**Searching crystals of space group Ima2 for a given formation energy**

We look among 13 crystals of space group Ima2 for one whose formation energy is -0.60 eV/atom, to within 0.03 eV/atom. Each candidate is calculated separately with PBE+U in VASP.

Each candidate with its mean atomic mass, which we already have:

| candidate | mean atomic mass (u) |
|---|---|
| Sr2AlCoO5 | 37.91 |
| Sr2ScCoO5 | 39.90 |
| Sr2ScNiO5 | 39.88 |
| Sr2VGaO5 | 41.77 |
| ZnFeAg2F7 | 42.72 |
| Li2CrHgF7 | 36.31 |
| Nb2CdFeO7 | 42.37 |
| CoCu4O3 | 45.14 |
| Na2MnTlF7 | 39.84 |
| Li2ZnFeF7 | 24.37 |
| NbMn2SbO7 | 39.69 |
| Na2ZnCoF7 | 27.57 |
| Ca2MnAlO5 | 26.90 |

Earlier results for crystals of space group Ima2 show that those with a higher mean atomic mass mostly have a higher formation energy. That guides the choice here.

First candidate: Na2ZnCoF7. Its formation energy comes out at -2.64 eV/atom.

Below target. Next is CoCu4O3, with a higher mean atomic mass of 45.14 u. Result: -0.61 eV/atom.

That matches the target of -0.60 eV/atom, so this crystal is the one, found after two runs.